At which biaxial strain in the (0001) plane does the maximum zone-centre phonon frequency without LO shift of Sb3As (R-3m) reach 171.0 cm⁻¹, within 0.7 cm⁻¹? We answer this with PBE calculations in VASP 6.6.1. You can only run the calculation at the following settings: -1.5, 0, +1.5 and +3 %.

The calculation at 0 % comes out at 176.6 cm⁻¹. That is too high. One run does not show which way to go, so the second run is at −1.5 %. It gives 179.6 cm⁻¹. From a straight line through the last two points, the target should lie near +2.8 %. The closest setting we can use is +3 %, and there the result is 165.5 cm⁻¹. The linear estimate from the last two runs is about +1.2 %. Of the available settings, +1.5 % is nearest. It gives 171.0 cm⁻¹. We are within the tolerance now, so the search stops here after four runs.